Calculations with PBE in CP2K 2026.2 are used to find the biaxial strain in the (001) plane that brings the volume per atom of GaInCu2S4 (I-4) to 20.48 Å³, within 0.01 Å³. Calculations can be done at -1.5, -1, -0.5 and 0 % and at no other setting.

The first run, at 0 %, gives 20.55 Å³.

It is known that stretching a crystal usually gives it more volume. With the current value too high, the search continues at -0.5 %, which yields 20.48 Å³.

With this value the target of 20.48 Å³ is met, and no further run is needed.